At which strain along [001] under uniaxial stress does the volume per atom of CsRbTeI6 (F-43m) equal 41.36 Å³, within 0.04 Å³? Calculations with LDA in CP2K 2026.2 settle it. Only 0, +1.5, +3 and +4.5 % can be used. Other settings are not available for runs.

A first calculation at 0 % gives 41.16 Å³. The value so far is too low. It is known that stretching a crystal usually gives it more volume. The next setting is therefore +3 %. It gives 41.59 Å³. The last two runs define a straight line. It meets the target near +1.4 %. The run is made at +1.5 %, the nearest setting, and gives 41.34 Å³. This is within the tolerance. The search ends.